Finding the biaxial strain in its plane that brings PbO (single layer) to a chosen minimum direct gap

At which biaxial strain in its plane does the minimum direct gap of PbO (single layer) reach 2.292 eV, within 0.020 eV? Calculations with LDA (VWN) in FLEUR answer this. A prior relaxation with PBE fixes the crystal structures used here. We can compute the crystal only at 0, +0.75, +1.5 and +3 %.

Starting at +3 %, we get 2.115 eV. No setting lies past the first one, and that first run gives a value that is too low. The search therefore turns to the remaining side and tries +1.5 %, which produces 2.248 eV. A linear estimate from the last two results points to about +1.00 %. We run the closest setting, +0.75 %, and get 2.332 eV. The search ends without a match. Settings +0.75 % and +1.5 % sit next to each other and their results enclose the target of 2.292 eV, but each falls outside the tolerance. The best available is +0.75 %, giving 2.332 eV. Interpolating linearly between the two puts the target at roughly +1.11 %.